Finding the thickness of a film with (110) faces at which HfSiO4 (I4_1/amd) reaches a chosen band gap

We want to know the thickness of a film with (110) faces for which the band gap of HfSiO4 (I4_1/amd) comes to 4.49 eV within 0.03 eV. Calculations with PBEsol, carried out in VASP, will tell us. The calculations in this exercise can only be run at the following settings: 4.7, 7, 9.3 and 11.6 Å.

At 7 Å, where we start, the calculation gives 4.27 eV. This is too low, and from a single run we cannot tell which way to go, so we make a second run at 9.3 Å. It gives 4.47 eV. This lies within the tolerance of the target, so the search ends here.